The target is a volume per atom of 17.80 Å³, with a tolerance of 0.30 Å³. The candidates are 12 crystals of space group I4/mmm. The volume per atom comes from MACE-MPA-0 calculations in MACE, one crystal at a time.

For all candidates, the mean atomic mass is known in advance. It is listed here.

```
candidate	mean atomic mass (u)
Al2Ru	51.7
Ba4NbRuPb2O12	67.5
Sb2SeO2	70.9
Ag5Au4	147.5
SnPb2O4	85.3
Sn5Se4O	92.5
Fe2Co3	57.7
InNi4Sn2Sb	88.6
Li2Nb2ZnO7	31.4
Ta2FeRuPb4O12	77.0
AlPt2	139.0
Ni	58.7
```

The choice is guided by earlier results for crystals of space group I4/mmm. In these, a higher mean atomic mass mostly comes with a larger volume per atom. The first candidate is Ni. Its volume per atom comes out at 10.92 Å³. Too low. AlPt2 is chosen next for its higher mean atomic mass of 139.0 u. The result is 14.88 Å³. This is too low. A crystal with a higher mean atomic mass is next: Ag5Au4, with 147.5 u. It gives 17.98 Å³. That is close enough to 17.80 Å³. This crystal is the one looked for.